Dependence of the band gap of ZnCl2 (Pna2_1) on share of Zn replaced by Mg

The search described here concerns the share of Zn replaced by Mg at which the band gap of ZnCl2 (Pna2_1) attains 5.64 eV, allowing a deviation of 0.06 eV. It relies on calculations with r2SCAN, run in GPAW. Only the settings 0, 25, 50, 75 and 100 % are accessible to calculation.

At 50 %, the first run produces a value of 5.35 eV.

The result lies below the target. Since one run alone does not show which way to go, a further calculation follows at 25 %. It yields 4.97 eV.

The last two runs, joined by a straight line, indicate the target at roughly 69 %. The closest setting that can be used is 75 %, where the result is 5.61 eV.

This value lies within the tolerance, and the search concludes.